## Finding the biaxial strain in the (111) plane for a target band gap in RbCl (CsCl type)

We look for the biaxial strain in the (111) plane at which RbCl (CsCl type) has a band gap of 4.834 eV. A deviation of up to 0.009 eV is accepted. The calculations use PBE in SIESTA. The only settings that can be computed are 0, +1, +2 and +3 %.

A first calculation at +1 % yields 4.861 eV.

This is too high. With one run, the right direction is unknown. The second run uses 0 %. Its result is 4.910 eV.

Drawing a straight line through the last two results gives about +1.6 % for the target. The nearest setting available is +2 %. It yields 4.814 eV.

Settings +1 % and +2 % sit next to each other in the range. Their results bracket the target of 4.834 eV. Yet both are outside the tolerance. We report +2 % as the closest, with 4.814 eV. A linear estimate between them gives about +1.6 %.